The pressure at which the density of Al3Ga4As6P (R3m) reaches 4.472 g/cm³ within 0.020 g/cm³ is sought. It is determined by GFN1-xTB calculations with tblite 0.8.0. The settings available for runs are limited to 0, 1.5, 3 and 6 GPa.

The calculation at 0 GPa yields 4.373 g/cm³. It is known that pressure raises the density. With the current value too low, 3 GPa was therefore chosen next, and 4.567 g/cm³ was obtained. From a straight line through the last two results, the target is expected at about 1.5 GPa. The run at 1.5 GPa, the nearest possible, gives 4.475 g/cm³. Since the target is reached within the tolerance, the search is complete.